Adjusting the density of GaInN2 (P-4m2) by varying the strain along [100] under uniaxial stress

Here the aim is to adjust the strain along [100] under uniaxial stress until the density of GaInN2 (P-4m2) comes within 0.006 g/cm³ of 6.376 g/cm³. Each run is a calculation with PBE in Quantum ESPRESSO 7.5. Only the settings -2, -1, 0, +1 and +2 % are available for the calculations.

A first calculation is made at −2 %. The result is 6.442 g/cm³. The current value is too high. From physics we expect the following: stretching a crystal usually lowers its density. Following this, we continue with −1 % and obtain 6.410 g/cm³.

A straight line through the last two results reaches the target at about +0.1 %. The nearest available setting is 0 %, which gives 6.380 g/cm³. The value agrees with the target of 6.376 g/cm³ within the tolerance, which concludes the search after three runs.